Runs with r2SCAN in VASP are used to locate the share of In replaced by Cd at which the lattice parameter a of In4Sb3As (Amm2) equals 4.5484 Å, within 0.0006 Å. The calculations can be done at 0, 6.25, 12.5 and 25 % and at no other settings.

The first calculation, at 6.25 %, yields 4.5578 Å. With the value too high and only one run so far, the next run is at 12.5 %. It gives 4.5499 Å. Not yet far enough. Continuing in the same direction to 25 % gives 4.5483 Å. That meets the target 4.5484 Å within tolerance. Search stopped after three runs.